# A search among crystals of space group I4mm for a prescribed mean nearest-neighbour distance

Which of 12 crystals of space group I4mm has a mean nearest-neighbour distance of 2.13 Å, to within 0.03 Å? To answer this, candidates are calculated one after another with rev-vdW-DF2 in CP2K. The mean atomic mass of each candidate is already known and is listed below.

| candidate | mean atomic mass (u) |
|---|---|
| TiCu2AgMo | 76 |
| TiTaCu2Ag | 93 |
| Sc2Hf2Cu3Ag | 93 |
| Hg2IBr | 152 |
| ZrTi3NbN5 | 40 |
| TaVO5 | 45 |
| LaRhGe3 | 92 |
| HfTiPb2O6 | 74 |
| LaRhSn3 | 120 |
| HfPdBi | 165 |
| Hg2IF | 137 |
| LaRhSi3 | 65 |

The choice of candidates is guided by earlier results for crystals of space group I4mm, in which a higher mean atomic mass mostly accompanies a larger mean nearest-neighbour distance.

The first candidate is TiCu2AgMo, with a calculated mean nearest-neighbour distance of 2.70 Å.

The value is above the target. A lower mean atomic mass is therefore sought, and ZrTi3NbN5 (40 u) is calculated next, giving 2.12 Å.

It is thus the crystal that was sought, and the search ends here.